Screening crystals that contain indium for a given longitudinal speed of sound

We now ask which of 13 crystals that contain indium has a longitudinal speed of sound of 5.775 km/s, within 0.100 km/s. The longitudinal speed of sound is calculated with PBE in VASP, one candidate at a time. The following table gives the volume per atom for each candidate, as obtained in earlier calculations.

```
candidate,volume per atom (Å³)
Al3InSb4 (Pmm2),31.656
Sc2AlInN4 (Cm),11.181
In4SbP3 (Amm2),28.826
ZnIn2Se4 (I-4),28.406
Ga2InAs2P (Imm2),24.544
ScInN2 (P4/mmm),12.340
MgAlInO4 (R3m),11.519
InAlN2 (P4/nmm),10.985
ScInCu2O4 (P2/m),13.733
ZnIn4HgS8 (F-43m),23.157
ScInCdO4 (R3m),14.240
Sc3InB (Pm-3m),20.644
Al3Ga2InP6 (P31m),21.672
```

The choice is guided by what earlier results show for crystals that contain indium. Within this group, a larger volume per atom mostly comes with a lower longitudinal speed of sound.

Our starting candidate is InAlN2. Its longitudinal speed of sound turns out to be 6.856 km/s. That lies above the target, so we look for a larger volume per atom. The choice is ScInCdO4, whose volume per atom is 14.240 Å³, and the result is 5.681 km/s. The result lies within the tolerance, which makes this the crystal sought. No further candidates need to be checked.